### Finding the pressure that gives Sb (Pm-3m) the Fermi velocity I want

The question is at which pressure the Fermi velocity of Sb (Pm-3m) reaches 16.280 ×10⁵ m/s, within 0.010 ×10⁵ m/s, and PBEsol calculations in SIESTA 5.4.2 are used to find it. Only 0, 0.5, 1 and 1.5 GPa are available as settings for the runs.

Starting at 1 GPa, the calculation yields 16.362 ×10⁵ m/s. That is too high, and since a single run does not show which way to go, a second run was made at 1.5 GPa, giving 16.435 ×10⁵ m/s.

A linear estimate from the last two results points to roughly 0.44 GPa. Running at 0.5 GPa, the nearest setting to that, gives 16.286 ×10⁵ m/s. That is within the tolerance of the target, so the search stops here.